At what pressure does the density of TiTaSi3Ge (C2) reach 7.37 g/cm³, within 0.01 g/cm³? Calculations with PET-OMat-S in UPET answer this. For this search, the available settings are 0, 1.5, 3, 4.5 and 6 GPa. Values in between cannot be calculated.

Run one is at 0 GPa. It yields 7.17 g/cm³.
Here the result is too low. It is known that pressure raises the density. Following this, we try 1.5 GPa. It yields 7.24 g/cm³.
A straight line through the last two runs reaches the target near 4.3 GPa. The closest available setting is 4.5 GPa. It gives 7.37 g/cm³.
It meets the tolerance. In total the search took three runs.

For reference, every run is listed below in sequence.

```
pressure (GPa)  density (g/cm³)
0                          7.17
1.5                        7.24
4.5                        7.37
```